To find a crystal among 10 crystals of space group P3m1 that contain bromine whose effective electron mass equals 0.223 mₑ within 0.007 mₑ, we calculated the effective electron mass candidate by candidate using PBEsol in VASP 6.6.1. The following table gives, for each candidate, the minimum direct gap known from earlier calculations.

| candidate | minimum direct gap (eV) |
|---|---|
| LiAgBrCl | 2.101 |
| Li3Ag3BrCl5 | 1.410 |
| LuCuBrN | 1.887 |
| NaAgBrCl | 1.899 |
| Cu2BrCl | 0.504 |
| NaAg2IBr2 | 1.241 |
| CuAgBrCl | 0.322 |
| LiCuHBr | 1.559 |
| Li3Ag3I5Br | 1.485 |
| Na2LiBr2Cl | 4.281 |

For crystals of space group P3m1 that contain bromine, a larger minimum direct gap has mostly been found alongside a larger effective electron mass in earlier results, which informed the order in which candidates were examined.

The first candidate, Cu2BrCl, gives an effective electron mass of 0.166 mₑ. As the value lies below the target, the search continued with NaAg2IBr2, which has a larger minimum direct gap of 1.241 eV and gives 0.218 mₑ. This candidate is accordingly the crystal in question, which brought the search to an end.